# Search over biaxial strain in the (001) plane for a prescribed elastic constant C12 of SnO2 (rutile)

Calculations with PBEsol in Quantum ESPRESSO are carried out at several settings of biaxial strain in the (001) plane in order to determine where the elastic constant C12 of SnO2 (rutile) reaches 174 GPa, within 4 GPa. The set of admissible settings is restricted to -3, -2, -1 and 0 %.

An initial calculation at 0 % yields 163 GPa. At the extreme setting used first, the computed value is too low. The remaining settings lie on a single side, and -2 % is taken next. It gives 200 GPa. From the last two points, a linear estimate puts the target at roughly -0.6 %. Using -1 %, the nearest available setting, the calculation gives 182 GPa. The target of 174 GPa lies between the results for -1 % and 0 %, which are neighbouring settings, but neither result is within the tolerance. The closer of the two is -1 %, with 182 GPa. Linear interpolation between the two results places the target at about -0.6 %.